**Screening crystals that contain sulfur for a given band gap**

Here we search 10 crystals that contain sulfur for a band gap of 0.715 eV within 0.100 eV. We run HSE06@PBE calculations in GPAW 26.7.0, one candidate after the other. Before these calculations, the structures had been relaxed with r2SCAN, which is not the method used for the values here. Here are the candidates together with their known mean atomic mass.

| candidate | mean atomic mass (u) |
|---|---|
| MgCd2Hg3S6 (Cm) | 86.94 |
| Mg2SeS (P3m1) | 39.91 |
| SiGeSO3 (P1) | 30.13 |
| Pb6TeSe3S2 (P2) | 139.32 |
| Li2S3 (Cmc2_1) | 22.01 |
| Zn2PHS5 (P-1) | 35.89 |
| GeSeS (I2_12_12_1) | 61.22 |
| Ge4Se7S (C2) | 72.95 |
| ZnBe5Cd3Hg3S12 (P31m) | 59.76 |
| Zn2HgS3 (P3m1) | 71.25 |

For crystals that contain sulfur, earlier results give a useful rule: the mean atomic mass and the band gap mostly move in opposite directions, so a higher mean atomic mass points to a smaller band gap. We let this guide the search.

The search starts at ZnBe5Cd3Hg3S12, and the band gap we obtain is 1.779 eV. Since we are above the target, we move to a higher mean atomic mass. The candidate is MgCd2Hg3S6 (86.94 u), and it gives 1.324 eV. To bring the result down, we pick a crystal with a higher mean atomic mass, namely Pb6TeSe3S2 at 139.32 u. The calculation gives 0.758 eV. So this crystal fits the target within the tolerance, and we stop here.